At what biaxial strain in the (001) plane does the volume per atom of ScTaMo2 (P2/m) come to 16.93 Å³ (within 0.03 Å³)? To find out, we ran PET-OMAD-S calculations in UPET. Runs can only be done at the following settings: -2, -1, 0, +1 and +2 %.

The first run, at 0 %, gives 16.78 Å³.

Given that stretching a crystal usually gives it more volume, and with the last value too low, the search moves on to +1 %. That run gives 16.92 Å³. The target of 16.93 Å³ is met within the tolerance, and the search ends here.